Which biaxial strain in the (010) plane brings the density of AlGa6InN8 (Pm) to 5.935 g/cm³, within 0.008 g/cm³? PBEsol calculations in the unnamed code are made at several settings to find out. The available settings are limited to -1, -0.5, 0, +0.5 and +1 %.

The run at +1 % comes first and gives 5.874 g/cm³. It is known that stretching a crystal usually lowers its density. The value so far being too low, 0 % was chosen next and gave 5.954 g/cm³. The target lies between the results at 0 % and +1 %, so the next run is at +0.5 %. It gives 5.914 g/cm³. No available setting meets the target of 5.935 g/cm³. The results for the neighbouring settings 0 % and +0.5 % bracket it, but both lie outside the tolerance. 0 % comes closest, at 5.954 g/cm³. A straight line between the two results crosses the target near +0.24 %.